For Si3N4 (I-43d), we look for the biaxial strain in the (001) plane that gives a volume per atom of 9.858 Å³, accepting a deviation of 0.010 Å³. The runs are done with SIESTA at the PBEsol level. No settings other than 0, +1, +2 and +3 % can be used for a run.

We start at 0 % and obtain 9.682 Å³. Known from physics: stretching a crystal usually gives it more volume. With the current value too low, the search moves to +2 % and obtains 9.865 Å³. That is close enough to the target, and no further run is needed. For reference, interpolation between the runs gives about +1.92 % for exactly 9.858 Å³.